Using PBEsol in ABINIT 10.8.3, I calculate the minimum direct gap of one candidate at a time, looking among 13 crystals that contain carbon for a value of 1.04 eV within 0.20 eV. The table shows the mean atomic mass, which is known for all candidates.

<table>
<tr><th>candidate</th><th>structure</th><th>mean atomic mass (u)</th></tr>
<tr><td>Si3SnC2</td><td>P321</td><td>37.8</td></tr>
<tr><td>SiCO4</td><td>P2_1</td><td>17.3</td></tr>
<tr><td>Ca6P2TeC</td><td>P4/mmm</td><td>44.2</td></tr>
<tr><td>ZrSi4C5</td><td>I-4</td><td>26.4</td></tr>
<tr><td>KCSN</td><td>Pbcm</td><td>24.3</td></tr>
<tr><td>CaCdC2O6</td><td>R-3</td><td>27.3</td></tr>
<tr><td>Si5SnC6</td><td>R3</td><td>27.6</td></tr>
<tr><td>Rb2PdC2</td><td>P-3m1</td><td>60.3</td></tr>
<tr><td>MgCdC2O6</td><td>R-3</td><td>25.7</td></tr>
<tr><td>CO2</td><td>P6_222</td><td>14.7</td></tr>
<tr><td>CaZnC2O6</td><td>R-3</td><td>22.5</td></tr>
<tr><td>Si4SnC5</td><td>Imm2</td><td>29.1</td></tr>
<tr><td>LiC</td><td>Immm</td><td>9.5</td></tr>
</table>

Guide for the choice: in earlier results for crystals that contain carbon, crystals with a higher mean atomic mass have mostly had a smaller minimum direct gap.

My first run is for Si5SnC6. The minimum direct gap is 2.51 eV.

The result is above the target. Next is Si3SnC2, whose mean atomic mass is higher at 37.8 u. It gives 1.19 eV.

The result is close enough to 1.04 eV. I take this crystal as the answer.